The biaxial strain in the (001) plane is to be found at which TiTa2NbC4 (P2/m) has a density of 10.212 g/cm³, within 0.020 g/cm³. Calculations are done with r2SCAN in VASP 6.6.1. Only the settings -0.75, 0, +0.75 and +1.5 % can be used for runs.

At 0 %, the first result is 10.436 g/cm³. The value so far is too high. Since stretching a crystal usually lowers its density, +1.5 % was run next. It gave 10.226 g/cm³. With 10.226 g/cm³ at +1.5 %, the target of 10.212 g/cm³ is reached. Total: two runs.